At what pressure does the band gap of AlP (zinc blende) reach 1.86 eV, within 0.01 eV? We answer this with r2SCAN calculations in VASP 6.6.1. The calculations can be done at 0, 1.5, 3 and 6 GPa. No other settings are available.

Our first setting is 0 GPa. It gives 1.92 eV.
The first run sat at one end of the settings, and the value was too high. There is nowhere to go but the other way. So the next run uses 1.5 GPa, which gives 1.89 eV.
Using a straight line through the last two runs, we expect the target near 3.0 GPa. The closest setting is 3 GPa, and it gives 1.86 eV.
That is within the tolerance, so the search stops here.